Our task is to find, among 9 crystals of space group Cm that contain selenium, a crystal with a formation energy of −0.66 eV/atom, within 0.02 eV/atom. Each candidate gets its own r2SCAN+D3(BJ) calculation in VASP. From earlier calculations we already have the mean nearest-neighbour distance of each candidate, and we put them in a table.

| candidate | mean nearest-neighbour distance (Å) |
|---|---|
| W4Te3Se5 | 2.5766 |
| ZrHf2TeSe4S | 2.6423 |
| Mo4Se5S3 | 2.4517 |
| Bi3SbTeSe3S2 | 2.8262 |
| Ga2InSe3 | 2.4977 |
| Sb4TeSe5 | 2.8327 |
| Al8Te2Se3S3 | 2.4220 |
| AlIn7Se8 | 2.5984 |
| W2Se3S | 2.4663 |

If we look at earlier results for crystals of space group Cm that contain selenium, a larger mean nearest-neighbour distance mostly comes with a higher formation energy. We choose the next candidate with that in mind. Our first calculation, for Mo4Se5S3, gives a formation energy of −0.86 eV/atom. That lands too low. We choose Ga2InSe3, which has a larger mean nearest-neighbour distance of 2.4977 Å, and get −0.65 eV/atom. So this is the crystal we are looking for, and we stop after two runs.